## Matching a wanted maximum gap near the Fermi level within point defects in crystals that contain aluminium

Which of 14 point defects in crystals that contain aluminium has a maximum gap near the Fermi level of 3.380 eV, within 0.100 eV? We calculate the maximum gap near the Fermi level one candidate at a time with LDA in the unnamed plane-wave code. The table lists the distance to the site's neighbours for each candidate, taken from earlier calculations.

```
candidate     crystal structure                             defect  mean distance to neighbours (Å)
GaAlAs2                      Cm         Hg-doped, cell of 24 atoms                            2.560
Al2Ga2As3P                  R3m         Zn-doped, cell of 32 atoms                            2.376
ScAlGaInO6                   R3         Mg-doped, cell of 40 atoms                            2.094
AlGaInAs3                    Cm         Sn-doped, cell of 36 atoms                            2.621
LaYAl2O6                    R32         Pb-doped, cell of 40 atoms                            2.199
GaAlP2                      R3m                           14.3% Si                            2.270
AlGa2N3                    P3m1         Sn-doped, cell of 48 atoms                            2.070
AlGaCu2Se4                  I-4         As-doped, cell of 32 atoms                            2.341
Al2GaInTeSe3                  –  Pb-doped, sheet, cell of 32 atoms                            2.782
AlGaO3                      R3c                           12.5% Si                            1.813
Al3GaO6                      R3         Ge-doped, cell of 40 atoms                            2.060
Sr2TaAlO6                 Fm-3m                            8.33% S                            2.337
Al2O3                      R-3c         Ga-doped, cell of 40 atoms                            1.961
AlGaBi2O6                    R3         Ti-doped, cell of 40 atoms                            2.112
```

Earlier results for point defects in crystals that contain aluminium show that those with a larger distance to the site's neighbours mostly have a smaller maximum gap near the Fermi level. This guides the choice of candidates.

The first result, for As-doped AlGaCu2Se4, is 0.556 eV.

This is too low, so the next candidate has a smaller distance to the site's neighbours: AlGaO3 with 12.5% Si, with 1.813 Å. It gives 3.919 eV.

Linear estimate from the last two results: a distance to the site's neighbours of about 1.898 Å. The nearest remaining candidate, Ga-doped Al2O3 at 1.961 Å, gives 6.021 eV.

The result for Ga-doped Al2O3 moved away from the target, against the rule of thumb, so the distance to the site's neighbours is not all that counts. The search continues. Since the value is above the target, we turn to GaAlP2 with 14.3% Si, with a larger distance to the site's neighbours of 2.270 Å. It returns 1.367 eV.

A linear estimate from the last two results gives a distance to the site's neighbours of about 2.136 Å. The closest remaining candidate is Ti-doped AlGaBi2O6, at 2.112 Å, which yields 2.679 eV.

A straight line through the last two results puts the target at a distance to the site's neighbours of about 2.028 Å. Of the remaining candidates, Ge-doped Al3GaO6 comes nearest (2.060 Å), and it gives 3.472 eV.

The result is close enough to 3.380 eV, and this crystal completes the search.